Searching crystals that contain zinc for a target band gap

Here the task is to find, among 12 crystals that contain zinc, a crystal with a band gap of 1.251 eV, within 0.080 eV. The band gap is calculated in FLEUR MaX-R8.1 with PBEsol, candidate by candidate. Before these calculations, the structures were relaxed with r2SCAN. The following table gives the known mean atomic mass of every candidate.

```
candidate	structure	mean atomic mass (u)
ZnCdTe2	P3m1	108.25
Zr2TiZn3N6	P31m	42.54
ZnCdTe2	R-3m	108.25
ZnCu2PbSe2S2	Fmm2	77.72
YZn2	P6_3/mmc	73.22
ZnS	zinc blende	48.72
HfZnN2	I4_1/amd	67.97
LuZn	CsCl type	120.17
ZnIn2O4	spinel	51.29
ZnSnSb2	P-4m2	106.90
Ca2ZnO3	P-3m1	32.26
Zn4AlInO7	P6_3/mmc	39.64
```

Previous results for crystals that contain zinc show mean atomic mass and band gap mostly moving in opposite directions, those with a higher mean atomic mass having a smaller band gap. This guides the selection. The search starts with YZn2, which gives 0.000 eV. The value falls short of the target, so the search moves to a lower mean atomic mass, taking Ca2ZnO3 (32.26 u). Its result is 3.050 eV. A straight line through the last two results puts the target at a mean atomic mass of about 56.42 u. Among the crystals left, ZnIn2O4 comes nearest, with 51.29 u, and it gives 1.285 eV. With this result the search is complete after three runs, and this crystal is the one sought.